Choosing the biaxial strain in the (0001) plane at which Sb2TeSeS (R3m) attains a required maximum zone-centre phonon frequency without LO shift

This section looks for the biaxial strain in the (0001) plane at which the maximum zone-centre phonon frequency without LO shift of Sb2TeSeS (R3m) comes to 221 cm⁻¹ (to within 1 cm⁻¹). The calculations use PBE+D3(BJ) in VASP. A run may be requested at -0.75, 0, +0.75 and +1.5 %, but not at any other setting.

The search starts at 0 %. The result there is 230 cm⁻¹. Too high, then. Since one run alone does not indicate the direction, we make a second at -0.75 % and obtain 234 cm⁻¹. A straight line through the last two runs reaches the target at about +1.69 %. The nearest available setting is +1.5 %, which gives 221 cm⁻¹. This is within the tolerance of the target, and the search is complete.

For reference, the runs are gathered below in the sequence in which they were performed.

| strain (%) | max. phonon at Γ, no LO shift (cm⁻¹) |
|---|---|
| 0 | 230 |
| -0.75 | 234 |
| 1.5 | 221 |